## Crystals of space group Cm screened for a target shear modulus

Among 12 crystals of space group Cm, which one has a shear modulus of 16.6 GPa, within 3.0 GPa? To answer this, we calculate the shear modulus with PET-OMAD-S in UPET, one candidate after another.

Earlier calculations give the volume per atom for every candidate. The following table lists them.

| candidate | volume per atom (Å³) |
|---|---|
| WMo2N3 | 9.846 |
| Si5Ge5PbC | 20.518 |
| Ge11Sn | 23.759 |
| Al4GaIn2BN8 | 11.111 |
| Hf2Sn2TeS7 | 23.754 |
| Cu2HgSnSeS3 | 21.585 |
| Mg5HgSe2S4 | 24.085 |
| Y2ScAl8InN12 | 12.031 |
| GeSnPb3C3 | 20.456 |
| YSc3GaInN6 | 11.704 |
| AlGa2In3As3P3 | 24.074 |
| Al2GaIn2SbAs4 | 26.063 |

We draw on earlier results for crystals of space group Cm. In these, a larger volume per atom usually comes with a lower shear modulus. The search is guided accordingly. We begin with YSc3GaInN6. The result is 95.3 GPa. This is too high. The next candidate should have a larger volume per atom. We take Si5Ge5PbC, with a volume per atom of 20.518 Å³. It gives 43.0 GPa. On a linear estimate, the target corresponds to a volume per atom of about 24.967 Å³. The nearest remaining candidate is Mg5HgSe2S4, with a volume per atom of 24.085 Å³. It yields 14.7 GPa. This crystal meets the requirement, and the search ends.